For SiO2 (Cc) we seek the pressure that brings its volume per atom to 12.159 Å³, allowing a tolerance of 0.200 Å³. The calculations are run with Vashishta in LAMMPS. It should be borne in mind that the computations are limited to 0, 3, 6 and 9 GPa.

We begin at 0 GPa and obtain 14.427 Å³.

Our value is too high at this stage. Since pressure lowers the volume per atom, the next setting to try is 3 GPa, and it gives 13.096 Å³.

A straight line through the last two runs reaches the target at about 5.1 GPa. The nearest available setting is 6 GPa, which gives 12.125 Å³.

That result is close enough to the target of 12.159 Å³, and the search ends after three runs.